To find a crystal among 9 crystals of space group I-4 whose band gap is 9.256 eV, within 0.200 eV, we run B3LYP calculations in VASP 6.6.1 for one candidate at a time. The crystal structures had been relaxed beforehand with PBEsol.

The following table gives the known mean atomic mass for every candidate.

```
candidate,mean atomic mass (u)
ZrSiGePbO8,44
Zr2SiGeO8,34
ZnGa2Te4,102
ZnGaInTe4,109
BeSeO4,25
BeSO4,18
BeTeO4,33
Ca2WMoO8,41
ZnIn2Te4,115
```

Earlier results help here. Among crystals of space group I-4, those whose mean atomic mass is higher mostly have a band gap that is smaller, and this guides the choice.

1. Starting with Ca2WMoO8, we obtain 5.334 eV.
2. This is too low, so we turn to a crystal with a lower mean atomic mass: BeSO4, with 18 u. It gives 9.267 eV.

This crystal is the one we were looking for, found after two runs.